Among 9 crystals that contain indium, we want the one whose band gap lies within 0.100 eV of 3.716 eV. We calculate the band gap for one candidate at a time with r2SCAN+rVV10, using VASP 6.6.1. Before these calculations, all structures had been relaxed with PBEsol.

The table below gives the known mean atomic mass of each candidate.

```
candidate   structure  mean atomic mass (u)
In2SbCl          R-3m                    97
In3As2P          P3m1                    88
GaInCdTe4         I-4                   115
ScAlGaInO6         R3                    35
ScAlIn2N4          Pm                    45
SrLaInO4         I4mm                    58
InSb             Cmcm                   118
GaIn2BTe6       P-6m2                   108
InTlTe2        I4/mcm                   144
```

Among crystals that contain indium, a higher mean atomic mass has mostly gone with a smaller band gap in earlier results, and this guides which candidate to try next.

The first candidate is InSb, and its band gap comes out at 0.000 eV. Since the value is too low, the next choice is ScAlGaInO6, whose mean atomic mass of 35 u is lower. It yields 3.749 eV. This crystal falls within the tolerance of the target, so the search ends with it.